Finding the thickness of a film with (001) faces that gives MgF2 (rutile) the wanted minimum direct gap

Calculations with VASP 6.6.1 at the r2SCAN level are employed to determine the thickness of a film with (001) faces at which the minimum direct gap of MgF2 (rutile) equals 6.965 eV within 0.007 eV. The geometries entering these calculations stem from an earlier relaxation with PBEsol. Because runs can be performed only at 4.6, 7.6, 10.7 and 13.7 Å, the discussion that follows is confined to these settings.

The search begins at 7.6 Å, where the result is 6.880 eV. This value is too low, and since a single run cannot show which direction to take, a second run is made at 10.7 Å, giving 6.945 eV. Continuing in the same direction, the next run at 13.7 Å returns 6.962 eV. The result is therefore close enough to the target, and the search concluded after three runs.